Finding the biaxial strain in the (110) plane that gives ZrMnInAu (P4mm) a chosen maximum atomic spin moment

At which biaxial strain in the (110) plane does the maximum atomic spin moment of ZrMnInAu (P4mm) come to 3.215 μB, within 0.007 μB? Calculations with PBE in GPAW give the answer. Keep in mind that runs exist for 0, +1, +2 and +3 % only.

The search begins with a run at 0 %. The result is 3.083 μB.

With the first run at the edge of the range and its value too low, there is just one direction left. We continue with +1 % and obtain 3.129 μB.

The last two runs, joined by a straight line, point to about +2.9 %. The nearest available setting is +3 %. It gives 3.220 μB.

With this result the target of 3.215 μB is met, and the search ends.